**Selecting from crystals of space group P321 by elastic constant C13**

The target is an elastic constant C13 of 183 GPa, within 5 GPa. The candidates are 8 crystals of space group P321. Each run uses MACE-MPA-0 in MACE on one candidate.

Earlier calculations give the formation energy for every candidate. They are listed below.

```
candidate,formation energy (eV/atom)
Ta5V5N12,-1.060
Ba3Zn3As2TeO14,-2.022
Ta5W5N12,-0.738
Ta5Nb5N12,-1.147
Ta5Cr5N12,-0.778
TiNbN2,-1.191
NbMoN2,-0.590
Ta5NbV2S12,-1.137
```

The choice of candidates is guided by earlier results. For crystals of space group P321, those with a higher formation energy mostly have a higher elastic constant C13.

The first run is for Ta5V5N12. It gives 115 GPa. This result is too low. A crystal with a higher formation energy is therefore next. This is Ta5W5N12, with a formation energy of -0.738 eV/atom. It gives 180 GPa. This is within the tolerance. This crystal is the one sought.